### Choosing the biaxial strain in the (0001) plane that gives Ga5In2As7 (R3m) its target density

Problem: at which biaxial strain in the (0001) plane does the density of Ga5In2As7 (R3m) reach 4.994 g/cm³, to within 0.010 g/cm³? This is answered by calculations with PBE in VASP. We may carry out runs at -1, 0, +1 and +2 % and at no intermediate or additional settings.

Starting at 0 %, the calculation gives 5.144 g/cm³.

The value so far is too high. Since stretching a crystal usually lowers its density, the next setting to try is +2 %, which gives 4.990 g/cm³.

That is close enough to the target, so we stop here.

Interpolation between the runs puts the exact value of 4.994 g/cm³ at about +1.95 %.